Biaxial strain in the (001) plane and the in-plane stress of TaNbRu6 (P4/mmm)

The task is to find the biaxial strain in the (001) plane at which TaNbRu6 (P4/mmm) has an in-plane stress of 2.8 GPa, to within 0.7 GPa. Calculations with LDA, run in GPAW 26.7.0, are used for this. The admissible settings are -1.6, -0.8, +0.8 and +1.6 %, and no values between them are computed.

We begin at +1.6 %, which yields 6.1 GPa. The value so far is too high. Since more stretching needs more tensile stress, the next setting is +0.8 %, which gives 3.0 GPa. This meets the target of 2.8 GPa within the tolerance. The search is complete.